## The maximum zone-centre phonon frequency without LO shift of crystals that contain silver: locating a target value

Which crystal has a maximum zone-centre phonon frequency without LO shift of 135.06 cm⁻¹, within 20.00 cm⁻¹? There are 10 crystals that contain silver to choose from. We calculate the maximum zone-centre phonon frequency without LO shift for one at a time, with PET-MAD-S 1.6 in UPET.

Each candidate's mean nearest-neighbour distance is known from earlier calculations and is shown in the table.

```
candidate   structure  mean nearest-neighbour distance (Å)
BaAg4N2      I4_1/amd                               2.2766
Ag3Pt          I4/mmm                               2.8587
Rb2AgBiCl6     P4/mmm                               2.8210
CdAg4Sb2         R-3m                               2.8922
Nb2CuAg          P4mm                               2.7442
KAgB2H8          P3m1                               1.3843
AgI         rock salt                               3.0794
LiCdAg2        P4/mmm                               2.7674
La2ZnGaAg4       R-3m                               2.8877
MgAg2GeTe4        I-4                               2.6872
```

To choose, we look at earlier results for crystals that contain silver. There, a lower maximum zone-centre phonon frequency without LO shift mostly goes with a larger mean nearest-neighbour distance. Start with AgI. Its maximum zone-centre phonon frequency without LO shift is 49.65 cm⁻¹. The result lies below the target. So we turn to CdAg4Sb2, which has a smaller mean nearest-neighbour distance of 2.8922 Å. Its value is 136.86 cm⁻¹. This crystal meets the target of 135.06 cm⁻¹. We stop after two runs.